KYS2 (R-3m): adjusting share of S replaced by O to reach a required volume per atom

Problem: determine the share of S replaced by O that gives KYS2 (R-3m) a volume per atom of 23.4 Å³ ± 0.5 Å³. Method: PBEsol, as run in VASP. The setting can take only the values 0, 25, 50, 75 and 100 %, and each run uses one of these.

At 100 %, the starting point, the result is 15.7 Å³. An extreme setting was used first, and the value it produced is below the target. Because no setting lies further out, the search proceeds inward to 50 %, which gives 21.5 Å³. The last two results, joined by a straight line, meet the target at about 34 %. At 25 %, the available setting closest to this, the result is 23.3 Å³. The result lies within the tolerance of the target value, and the search stops after three runs.